The aim was to find, among 11 crystals that contain aluminium, one whose mean nearest-neighbour distance is 2.417 Å to within 0.030 Å, calculating candidates one after another with AM05 in VASP 6.6.1.

The table gives the known mean atomic mass of every candidate.

| candidate | structure | mean atomic mass (u) |
|---|---|---|
| YScAl2N4 | P4/mmm | 30 |
| AlGa2N3 | P3m1 | 35 |
| AlGaS3 | Cm | 39 |
| MgAlGaSe4 | I-4 | 62 |
| AlInCu2O4 | P-3m1 | 42 |
| Al3Co | Cu3Au type | 35 |
| AlInSe2 | Pmn2_1 | 75 |
| Al2GaB3Sb6 | P3m1 | 74 |
| HfAl2SnO6 | P4/mmm | 45 |
| HfAl3 | I4/mmm | 65 |
| AlAu2 | I4/mmm | 140 |

Among crystals that contain aluminium, a higher mean atomic mass has mostly gone with a larger mean nearest-neighbour distance in earlier results, and this guides which candidate to try.

1. The search began with AlAu2, with a result of 2.719 Å.
2. The result exceeds the target, so the next choice was AlInSe2, with its lower mean atomic mass of 75 u. It gives 2.496 Å.
3. The last two results, taken on a straight line, call for a mean atomic mass near 52 u, and the best match remaining, HfAl2SnO6 with 45 u, gives 1.975 Å.
4. A linear estimate from the last two results points to a mean atomic mass of about 70 u. Among those left, Al2GaB3Sb6 (74 u) is closest, with a result of 2.400 Å.

This lies within the tolerance around the target of 2.417 Å, so this crystal is the one sought, found after four runs.